Using UPET 0.3.1 at the PET-OMat-S level, we searched for the pressure giving NaCl (rock salt) a lattice parameter a of 5.5535 Å, within 0.0100 Å. Calculations can only be run at the following settings: 0, 1, 2, 3 and 4 GPa.

Starting at 0 GPa, we obtain 5.6947 Å. The current value is too high. As pressure usually shortens the lattice parameters, 2 GPa is the sensible next step, and it gives 5.5587 Å. That is within the tolerance of the target, so the search stops here.